We want to find the share of N replaced by As at which ZrN (rock salt) attains a volume per atom of 16.064 Å³, to within 0.400 Å³. This is done with a series of calculations using PBEsol in the unnamed plane-wave code. The calculations, however, can only be carried out at 0, 25, 50, 75 and 100 %, and at no other settings.

A first calculation at 25 % returns 13.978 Å³. Because the value falls short of the target and one point alone does not reveal the trend, we add a run at 50 %, which yields 16.054 Å³. The result is close enough to the target value of 16.064 Å³ to fall within the tolerance, and the search is complete after two runs.